Identification among crystals of three elements of a crystal with a given longitudinal speed of sound

The aim is to identify, among 13 crystals of three elements, one whose longitudinal speed of sound equals 5.463 km/s within 0.200 km/s. Each candidate is calculated separately in VASP using SG4.

Previous calculations give the following values of the mean nearest-neighbour distance for the candidates.

```
candidate         structure  mean nearest-neighbour distance (Å)
Ca2MgO3               P-3m1                                2.280
MgGa2O4              spinel                                1.979
Ga2TeS2              I4_1md                                2.342
Hg2SeS                P-4m2                                2.584
AlIn3O4                Amm2                                2.012
CaGeO3     cubic perovskite                                2.024
In2SbAs               P-4m2                                2.699
AlAgTe2               P-4m2                                2.667
SnPb3Te4              Pm-3m                                3.190
In2SbAs                Pmm2                                2.693
Sc2ZnGa              P4/mmm                                2.866
Al2CoRu              P4/mmm                                2.506
HfCdN2             I4_1/amd                                2.200
```

In earlier results for crystals of three elements, those with a larger mean nearest-neighbour distance have, for the most part, a lower longitudinal speed of sound. The selection of candidates takes this into account. The initial calculation, for SnPb3Te4, returns 3.246 km/s. With the value too low, In2SbAs (P-4m2) is chosen next for its smaller mean nearest-neighbour distance of 2.699 Å. The calculation returns 3.707 km/s. Too low. The search turns to Ga2TeS2, whose mean nearest-neighbour distance of 2.342 Å is smaller, and finds 3.459 km/s. For Ga2TeS2 the value moved in the wrong direction. This indicates that the mean nearest-neighbour distance does not fully determine the result, and the search goes on. With the value too low, MgGa2O4 is chosen next for its smaller mean nearest-neighbour distance of 1.979 Å. The calculation returns 7.337 km/s. Linear estimation from the two latest results points to a mean nearest-neighbour distance near 2.154 Å. The remaining candidate closest to this is HfCdN2 (2.200 Å), for which the result is 5.472 km/s. The result is within the tolerance, and the search ends with this crystal.